**Setting the thickness of a hydrogen-capped film with (10-10) faces to get the target ionisation energy for SiSn (P-3m1)**

I wanted to find the thickness of a hydrogen-capped film with (10-10) faces at which SiSn (P-3m1) has an ionisation energy of 4.804 eV (tolerance 0.030 eV), so I ran VASP 6.6.1 with HSE06 at several settings. Any run I do has to be at one of 3.7, 7.3, 11 and 14.7 Å, as no other settings are possible.

I began with 14.7 Å, which gave 4.741 eV.

The value from my first run was too low, and that run had used the last setting available in that direction. That left one side only, so I tried 11 Å and got 4.814 eV. This is close enough to 4.804 eV, and the search ended with that run.